### Biaxial strain in the (001) plane as a means to set the volume per atom of Sr2NbRuO6 (I4/m)

Using VASP with PBE, we search for the biaxial strain in the (001) plane that brings the volume per atom of Sr2NbRuO6 (I4/m) to 13.22 Å³ within 0.02 Å³. Calculations are available only at 0, +0.75, +1.5 and +2.25 %.

Starting at +1.5 % gives 13.08 Å³.

Because stretching a crystal usually gives it more volume, a value that is too low points to +2.25 %. It gives 13.22 Å³.

This is within tolerance, and the search ends.